Calculations with PBEsol in GPAW 26.7.0 are used to find the biaxial strain in the (001) plane at which In2Ag2Te3Se (C2) has a volume per atom of 31.15 Å³, to within 0.06 Å³. Calculations are available for -2.4, -1.2, 0, +1.2 and +2.4 % only.

A first run at 0 % gives 31.31 Å³. It is known that stretching a crystal usually gives it more volume. As the current value is too high, -2.4 % is run next and gives 30.70 Å³. The target is enclosed by the runs at -2.4 % and 0 %. The setting -1.2 %, between them, is therefore tried, giving 31.01 Å³. The target of 31.15 Å³ falls between the results for -1.2 % and 0 %, which are adjacent settings, yet neither result is within the tolerance. -1.2 % comes closest, at 31.01 Å³. A straight line between the two results gives about -0.6 %.